Using VASP with HSE06, the band gap is calculated for one of 12 crystals of the CdI2 type after another, until one comes within 0.10 eV of 2.25 eV. All calculations start from structures that had already been relaxed with r2SCAN+rVV10.

To guide the choice, the mean atomic mass is known for all candidates:

| candidate | mean atomic mass (u) |
|---|---|
| PtTe2 | 150 |
| PtO2 | 76 |
| WS2 | 83 |
| MoTe2 | 117 |
| PtS2 | 86 |
| SiS2 | 31 |
| CoCl2 | 43 |
| HfS2 | 81 |
| Te2C | 89 |
| Se2C | 57 |
| NiO2 | 30 |
| SnS2 | 61 |

For crystals of the CdI2 type, earlier results point to a simple pattern: the mean atomic mass and the band gap tend to move in opposite directions. A higher mean atomic mass mostly means a smaller band gap, and the choice follows from that.

The first candidate is PtS2, and its band gap comes out as 1.20 eV.

Since the result is below the target, a crystal with a lower mean atomic mass comes next. SnS2, at 61 u, gives 2.33 eV.

So this is the crystal in question, and the search stops after two runs.